Here is our question. Which of 12 crystals that contain zirconium has a maximum zone-centre phonon frequency without LO shift of 550.13 cm⁻¹, within 20.00 cm⁻¹? We calculate the maximum zone-centre phonon frequency without LO shift for one candidate at a time, using r2SCAN in VASP. The next table shows one known value per candidate. It is the volume per atom, taken from earlier calculations.

| candidate | volume per atom (Å³) |
|---|---|
| YZrHf2 (Pmm2) | 24.6 |
| ZrSi3C4 (Amm2) | 11.8 |
| MgZr (R-3m) | 22.4 |
| Zr2Fe (I4/mcm) | 18.6 |
| ZrHfB2 (P4/mmm) | 14.4 |
| ZrPtGe (half-Heusler) | 19.6 |
| ZrCoBi (half-Heusler) | 19.7 |
| ZrS2 (Fd-3m) | 23.8 |
| ZrInFeCo (F-43m) | 15.0 |
| Zr2CN (P-3m1) | 12.6 |
| ZrMoSi (Pnma) | 16.9 |
| ZrHfO4 (R-3m) | 10.8 |

Earlier results for crystals that contain zirconium show a trend. Those with a larger volume per atom mostly have a lower maximum zone-centre phonon frequency without LO shift. We use this to guide our choice.

First we calculate MgZr. The result is 234.25 cm⁻¹. The result is below what we want. We turn to ZrInFeCo, which has a smaller volume per atom of 15.0 Å³. Its calculation gives 235.32 cm⁻¹. The target is higher than this. We move to a crystal with a smaller volume per atom. That is ZrSi3C4, at 11.8 Å³. The result is 848.67 cm⁻¹. A straight line through the last two results puts the target at a volume per atom of about 13.4 Å³. Of the remaining candidates, Zr2CN comes nearest (12.6 Å³), and it gives 682.00 cm⁻¹. This result is too high. So we pick a crystal with a larger volume per atom. We choose ZrHfB2, whose volume per atom is 14.4 Å³. It gives 549.12 cm⁻¹. Here we have found the crystal we were looking for. No more candidates need checking.